I search 16 films with (100) faces for a minimum direct gap of 2.22 eV, within 0.10 eV. Each candidate gets its own PBEsol calculation in GPAW. Here is the mean nearest-neighbour distance for each candidate, as known from earlier calculations.

| candidate | crystal structure | film | mean nearest-neighbour distance (Å) |
|---|---|---|---|
| In2CuPS2(100) | I-4m2 | 4.0 Å | 2.36 |
| Al5AsP4(100) | Imm2 | 3.9 Å | 2.31 |
| KLiZnS2(100) | I-4m2 | 7.8 Å | 2.48 |
| SnO2(100) | rutile | 9.5 Å | 2.03 |
| TaBiTe4(100) | Pmn2_1 | 7.8 Å | 2.71 |
| Cd3Te2Se(100) | I-4m2 | 4.5 Å | 2.65 |
| Si2CN4(100) | Aea2 | 11.0 Å | 1.49 |
| Al3SbAs2(100) | Imm2 | 4.1 Å | 2.44 |
| ZrO2(100) | P4_2/nmc | 9.0 Å | 2.05 |
| Pb5Te2Se3(100) | C2/m | 6.4 Å | 2.84 |
| Si2GeC(100) | Pmn2_1 | 8.1 Å | 2.00 |
| In3SbAs2(100) | I-4m2 | 8.9 Å | 2.66 |
| BaHfTe3(100) | Pnma | 12.0 Å | 2.91 |
| Al2InSbAs2(100) | Imm2 | 4.2 Å | 2.47 |
| Zn2HgSeS2(100) | Imm2 | 3.9 Å | 2.31 |
| HfTiO4(100) | P2_1 | 4.9 Å | 1.91 |

Among films with (100) faces, a larger mean nearest-neighbour distance mostly goes with a smaller minimum direct gap, according to earlier results. That guides which candidate I try.

Al3SbAs2(100) goes first, at 1.79 eV. The value is too low. Next is Al5AsP4(100), with a smaller mean nearest-neighbour distance of 2.31 Å, and it gives 2.19 eV. It falls within the tolerance, so this crystal is the one, found after two runs.